For NiCl2 (R-3m), we search for the biaxial strain in the (0001) plane that brings the density to 3.744 g/cm³ within 0.010 g/cm³. Each run is a rev-vdW-DF2 calculation in VASP. Only the settings -2, -1, 0, +1 and +2 % can be computed, and the search is restricted to these values.

We start at 0 % and obtain 3.694 g/cm³.
The result so far is too low, and stretching a crystal usually lowers its density. On that basis the search continues with -1 %, which returns 3.745 g/cm³.
With this result inside the tolerance, the search is complete. It took two runs in total.
An interpolation between the runs suggests that exactly 3.744 g/cm³ lies at about -0.98 %.